We search 11 films that contain lead for an electron affinity of 3.99 eV, within 0.04 eV, using PBEsol calculations in GPAW, one candidate after another. Structures were not relaxed with the method used here but earlier, with r2SCAN.

For each candidate, the band gap was obtained in earlier calculations. The values are collected here.

| candidate | crystal structure | film | band gap (eV) |
|---|---|---|---|
| HgPbS2(11-20) | R3m | 4.1 Å | 1.79 |
| PbSnS2(010) | Amm2 | 6.2 Å | 0.82 |
| MgPb2Te2Se(110) | I4mm | 12.6 Å | 0.53 |
| GePb2C(11-20) | R3m | 4.0 Å | 0.47 |
| PbO2(001) | rutile | 3.4 Å | 1.26 |
| Pb4TeSe2S(001) | C2/m | 21.3 Å | 0.63 |
| Pb2TeS(11-20) | R-3m | 8.9 Å | 1.11 |
| Pb3Se2S(010) | Immm | 12.1 Å | 1.12 |
| Pb2SeS(110) | P4/mmm | 6.0 Å | 1.48 |
| PbSO3(010) | P2_1/m | 8.0 Å | 2.33 |
| PbHBrO(100) | Pnma | 7.3 Å | 2.81 |

To pick the next candidate, we use a trend seen in earlier results for films that contain lead: a larger band gap mostly comes with a smaller electron affinity.

The first candidate is PbSO3(010), with an electron affinity of 3.30 eV. The result is too low, so the search moves to a smaller band gap. For HgPbS2(11-20), with 1.79 eV, the value is 3.36 eV. Since the result is too low, we pick a crystal with a smaller band gap, namely Pb3Se2S(010) (1.12 eV), and get 3.35 eV. Against the rule of thumb, Pb3Se2S(010) takes the result further from the target. Clearly band gap is not the only factor, and the search continues. Since the result is too low, we pick a crystal with a smaller band gap, namely Pb4TeSe2S(001) (0.63 eV), and get 4.28 eV. From a linear estimate based on the last two results, the target lies near a band gap of 0.78 eV. We take PbSnS2(010) (0.82 eV) and get 3.97 eV. This crystal matches the target of 3.99 eV within the tolerance, so it is the one we were looking for.